**Setting the strain along [100] under uniaxial stress to hit a target volume per atom for BaZrAg2Te4 (Cmm2)**

The volume per atom of BaZrAg2Te4 (Cmm2) should come to 35.78 Å³, within 0.01 Å³. I searched for the strain along [100] under uniaxial stress that does this, using PBE in the unnamed plane-wave code. The calculations can only be done at 0, +1, +2 and +3 %, so those are the values to pick from.

The starting point was 0 %, which gave 35.58 Å³. The value is too low. From physics, stretching a crystal usually gives it more volume. So the next run uses +2 %. The result is 35.73 Å³. Drawing a straight line through the last two points gives about +2.7 %. The closest I could run was +3 %, which gave 35.78 Å³. This lies within the tolerance of the target. The search took three runs.